The target is a volume per atom of 24.25 Å³ for SiS2 (Ibam), with a tolerance of 0.01 Å³. We vary the strain along [100] under uniaxial stress and calculate each setting with r2SCAN+rVV10 in VASP. For this question the available settings are 0, +1.2, +2.4 and +3.6 %. Intermediate values cannot be run.

At 0 %, the first calculation gives 24.19 Å³. The result so far is too low, and stretching a crystal usually gives it more volume. On that basis the search continues with +1.2 %, which returns 24.25 Å³. This is within the tolerance, so the search ends here.